Finding the pressure that gives SiGe6C5 (Cm) a chosen density

We want to find the pressure at which SiGe6C5 (Cm) has a density of 5.42 g/cm³, give or take 0.02 g/cm³. To do so, we run calculations with r2SCAN in the unnamed code. The calculations can only be carried out at a fixed set of settings, namely 0, 4, 8 and 12 GPa.

Starting at 4 GPa, the calculation returns 5.60 g/cm³. The value so far is too high. Since pressure raises the density, the next setting to try is 0 GPa, on the side this points to. It gives 5.43 g/cm³. The target of 5.42 g/cm³ has now been reached closely enough, and the search finishes after two runs.